Searching crystals of space group P4mm for a given minimum direct gap

Among 12 crystals of space group P4mm, one is sought whose minimum direct gap is 1.11 eV, within 0.05 eV. Each candidate is calculated in turn, using LDA in Elk. The structures used here come from an earlier relaxation with rev-vdW-DF2. The table lists each candidate with its mean atomic mass, which is already known.

| candidate | mean atomic mass (u) |
|---|---|
| CaSnO2 | 47.70 |
| GeSnS2 | 63.86 |
| GeSnO2 | 55.83 |
| ZnSnO2 | 54.02 |
| Pb4TeSe3 | 149.16 |
| LiBiO2 | 61.98 |
| Ge4TeSe3 | 81.88 |
| LiSbO2 | 40.17 |
| MgSnS2 | 51.78 |
| LiAsO2 | 28.46 |
| CdSnO2 | 65.78 |
| LiPO2 | 17.48 |

Among crystals of space group P4mm, the mean atomic mass and the minimum direct gap mostly move in opposite directions. So a higher mean atomic mass points to a smaller minimum direct gap. This guides the next choice.

First, Ge4TeSe3 is calculated. The result is 0.53 eV. The value is too low. So the search moves to a lower mean atomic mass. The next candidate is CaSnO2 (47.70 u), which gives 1.79 eV. A straight line through the last two results puts the target at a mean atomic mass of about 66.15 u. Of the candidates left, CdSnO2 comes nearest, at 65.78 u. It gives 1.12 eV. So this crystal meets the target of 1.11 eV. The search stops.